**The mean nearest-neighbour distance of CoRh (WC type) as a function of thickness of a film with (11-20) faces: locating a target value**

Aim of this experiment: find the thickness of a film with (11-20) faces that brings the mean nearest-neighbour distance of CoRh (WC type) to 2.4466 Å (tolerance 0.0010 Å). Method: PBEsol, as implemented in VASP 6.6.1. In this protocol, the allowed settings are fixed to 3.9, 5.2, 6.5 and 7.8 Å. Intermediate settings cannot be run.

Run 1 is made at 7.8 Å. Result: 2.4508 Å. The first run used a setting at one end of the available range, and its result came out too high. Only settings on one side are left to try, so the next run uses 5.2 Å. It gives 2.4351 Å.

The target is enclosed by the runs at 5.2 Å and 7.8 Å. We therefore take 6.5 Å, between the two, and obtain 2.4472 Å. With this, the target of 2.4466 Å is met within the tolerance, and the search stops.